For MgZn3O4 (Cm), which biaxial strain in the (100) plane gives a strain normal to the plane of -2.13 %, within 0.30 %? Each run is a PBEsol calculation in the unnamed plane-wave code. The calculations can be done at -2.4, -1.2, +1.2 and +2.4 % and at no other setting.

A first calculation at -1.2 % yields 1.24 %. Because a crystal that is stretched in a plane usually gets thinner across it and the current value is too high, the next setting to try is +2.4 %. This yields -2.79 %. The target lies between the results at -1.2 % and +2.4 %. The next run is at +1.2 %, between them. It gives -1.32 %. The search ends without a match. The target -2.13 % falls between the results for +1.2 % and +2.4 %, two neighbouring settings. Neither lies within the tolerance. +2.4 % comes closest, at -2.79 %. Linear interpolation puts the target near +1.9 %.